The task is to pick from 11 crystals that contain magnesium the one whose band gap comes within 0.2 eV of 2.0 eV. Calculations with PW91 in SIESTA are run for one candidate at a time. The calculations were done on structures relaxed beforehand with a separate method, PBE.

Each candidate is listed below together with its mean atomic mass, which is known beforehand.

| candidate | mean atomic mass (u) |
|---|---|
| Mg3Pd5 (Pbam) | 75.63 |
| MgSc2Si2O8 (P-3c1) | 22.95 |
| MgZnFeNi (Pmm2) | 51.06 |
| MgZnO2 (Cm) | 30.42 |
| Lu2MgSe4 (spinel) | 98.59 |
| MgZn2SeS2 (P3m1) | 49.69 |
| MgIn2Se4 (spinel) | 81.40 |
| MgCo3C (Pm-3m) | 42.62 |
| MgZnSn2O6 (Cm) | 42.31 |
| MgSc6HfO12 (C2) | 33.23 |
| MgZn2O3 (Imm2) | 33.84 |

Earlier results for crystals that contain magnesium show that mean atomic mass and band gap mostly move in opposite directions, so that a higher mean atomic mass tends to go with a smaller value of band gap. We use this to guide the choice among the candidates.

1. The search opens with MgSc2Si2O8, whose band gap is 4.8 eV.
2. Since the result is too high, we choose Mg3Pd5, whose mean atomic mass of 75.63 u is higher. The calculation gives 0.0 eV.
3. A straight line through the last two results puts the target at a mean atomic mass of about 53.68 u. Of the candidates left, MgZnFeNi comes nearest with 51.06 u, and it gives 0.0 eV.
4. The value lies below the target, so the next candidate should have a lower mean atomic mass. We take MgZnO2, with 30.42 u, and obtain 2.0 eV.

The result meets the condition, so this is the crystal sought, found after four runs.